### Locating the biaxial strain in the (0001) plane that yields a desired mean nearest-neighbour distance for Cd2HgTe2Se (P3m1)

This section locates the biaxial strain in the (0001) plane at which the calculated mean nearest-neighbour distance of Cd2HgTe2Se (P3m1) equals 2.727 Å, within 0.001 Å. All runs use Stillinger-Weber in LAMMPS. The accessible settings are restricted to -0.75, 0, +0.75 and +1.5 %.

At 0 %, the initial calculation yields 2.712 Å. The value obtained so far is too low. It is known that stretching a crystal usually moves its atoms apart, so the search moves to +0.75 % and obtains 2.719 Å. Drawing a straight line through the last two results points to about +1.61 %. The run at +1.5 %, closest to this, gives 2.727 Å. The search is complete after three runs, since this value matches the target within the tolerance.